Finding the right maximum atomic orbital moment among crystals of space group R-3m

We search 9 crystals of space group R-3m for a maximum atomic orbital moment of 0.152 μB, within 0.006 μB, calculating one candidate after another with PBEsol+SOC as implemented in VASP 6.6.1. We used crystal structures relaxed earlier with r2SCAN.

For reference, the following table lists the maximum atomic spin moment of each candidate, taken from earlier calculations.

<table>
<tr><th>candidate</th><th>max. spin moment of an atom (μB)</th></tr>
<tr><td>MnPdO2</td><td>3.11</td></tr>
<tr><td>NiAuO2</td><td>0.74</td></tr>
<tr><td>LiNiO2</td><td>0.73</td></tr>
<tr><td>CaCoF6</td><td>0.72</td></tr>
<tr><td>CoNiSe2</td><td>0.54</td></tr>
<tr><td>AlFeAu2O4</td><td>3.01</td></tr>
<tr><td>NiCuO2</td><td>0.77</td></tr>
<tr><td>CoNiS2</td><td>0.58</td></tr>
<tr><td>BaCoF6</td><td>0.76</td></tr>
</table>

Earlier results for crystals of space group R-3m show that those with a larger maximum atomic spin moment mostly have a smaller maximum atomic orbital moment, which helps guide the choice here.

Our first calculation, for MnPdO2, yields 0.021 μB.

The value falls short, so we move to NiCuO2, with a smaller maximum atomic spin moment of 0.77 μB, and obtain 0.061 μB.

Too low, so a smaller maximum atomic spin moment is called for. The next choice is CoNiSe2, at 0.54 μB, and it yields 0.153 μB.

This is the crystal we were looking for, so the search stops here.